## Looking for the thickness of a film with (11-20) faces that gives ZnCdSe2 (R3m) the wanted minimum direct gap

At which thickness of a film with (11-20) faces does the minimum direct gap of ZnCdSe2 (R3m) come to 1.44 eV, give or take 0.05 eV? We answer this with LDA runs in CP2K. Before these calculations, all structures had been relaxed with PBE. The available settings are limited to 4.2, 8.4, 12.6 and 16.8 Å, and the answer must be sought among these.

The first run, at 16.8 Å, gives 0.99 eV. Since the first run already used an extreme setting and its value was too low, the search can only move one way. 12.6 Å is next and gives 1.16 eV. The last step helped but didn't reach the target. Next, 8.4 Å, with 1.43 eV. That matches 1.44 eV within the tolerance. Search finished.